Among 14 films that contain indium, one is sought whose electron affinity is 3.91 eV, within 0.03 eV. Each candidate is calculated in turn, using PBEsol in GPAW 26.7.0 with local orbitals.

Below, the band gap of each candidate is given. All values stem from earlier calculations.

| candidate | crystal structure | film | band gap (eV) |
|---|---|---|---|
| In2Te5(100) | I4/m | 8.0 Å | 1.2 |
| Al3InN4(010) | Cm | 4.8 Å | 1.1 |
| InAuTe2(11-20) | P3m1 | 9.1 Å | 0.9 |
| GaInSbAs(11-20) | P3m1 | 4.3 Å | 1.5 |
| NaInTeSe(100) | C2/m | 4.0 Å | 2.1 |
| In2O3(0001) | R-3c | 4.9 Å | 1.2 |
| InAs(110) | zinc blende | 12.9 Å | 0.6 |
| In3Sb2As(010) | Imm2 | 13.5 Å | 0.4 |
| CuInS2(110) | I-42d | 3.9 Å | 1.5 |
| InCu3O2(0001) | R-3m | 13.0 Å | 0.3 |
| NaInTe2(101) | I4/mcm | 5.4 Å | 1.3 |
| InAu3O2(0001) | R-3m | 6.8 Å | 0.7 |
| In2SbP(11-20) | R3m | 6.6 Å | 0.3 |
| In2TeS(100) | Pmn2_1 | 8.4 Å | 0.9 |

Earlier results for films that contain indium show that those with a larger band gap mostly have a smaller electron affinity. This guides the choice. InAuTe2(11-20) is the first candidate. Its electron affinity is 4.05 eV. The result is too high. The next candidate is Al3InN4(010), with a larger band gap of 1.1 eV. It gives 4.15 eV. Against the rule of thumb, Al3InN4(010) moved the result away from the target. So the band gap is only a rough guide. The search goes on. Since the value exceeds the target, GaInSbAs(11-20) comes next, with a larger band gap of 1.5 eV. It gives 3.66 eV. A linear estimate from the last two results places the target near a band gap of 1.3 eV. The closest remaining candidate is NaInTe2(101) (1.3 eV). It gives 3.03 eV. This is further from the target than before, although the rule of thumb said otherwise. The case of NaInTe2(101) shows that the band gap is not all that counts. The search goes on. Because the last value is too low, In2Te5(100) is chosen next for its smaller band gap of 1.2 eV, yielding 3.92 eV. So this crystal meets the target of 3.91 eV. The search stops.